Search over thickness of a film with (11-20) faces for AlAs (wurtzite), target ionisation energy 5.14 eV within 0.02 eV, using RPBE in SIESTA 5.4.2. Geometries come from an earlier relaxation with PBE. Only 4, 8.1, 12.1 and 16.2 Å are available as settings.

Start at 8.1 Å, giving 5.34 eV. Above target, direction unknown. Second run at 12.1 Å: 5.23 eV.

The last step helped but fell short, so 16.2 Å is next, giving 5.15 eV. This is within tolerance, and the search ends after three runs.